For ScTaO4 (Cmc2_1), the pressure is changed until the lattice parameter b is 15.759 Å, within 0.040 Å. All runs are done with PBE in CP2K. Only the values 0, 3, 6 and 12 GPa can be sampled in the calculations.

The first run, at 12 GPa, gives 14.888 Å.

The last value was too low. It is known that pressure usually shortens the lattice parameters. This points to 3 GPa as the next setting. The run gave 15.525 Å.

The last two runs, joined by a straight line, point to about −0.3 GPa. At 0 GPa, the nearest available setting, the result is 15.768 Å.

This is within the tolerance of the target. The search ends here.